This search asks at which strain along [001] under uniaxial stress GaAlN2 (P-4m2) reaches a band gap of 2.886 eV, within 0.010 eV. Quantum ESPRESSO 7.5 with LDA supplies the values. The available runs use -3, -1.5, 0, +1.5 and +3 %, and nothing lies in between.

At 0 %, the first calculation yields 3.018 eV. The value is too high, but one run cannot tell us the direction. So we try +1.5 % and obtain 2.955 eV. From a straight line through the last two points, the target lies at about +3.1 %. The nearest setting, +3 %, gives 2.884 eV. The search ends here, since the result matches 2.886 eV within the tolerance.

The table lists each of these runs in turn, from first to last.

\begin{tabular}{lr}
\hline
strain (\%) & band gap (eV) \\
\hline
0 & 3.018 \\
1.5 & 2.955 \\
3 & 2.884 \\
\hline
\end{tabular}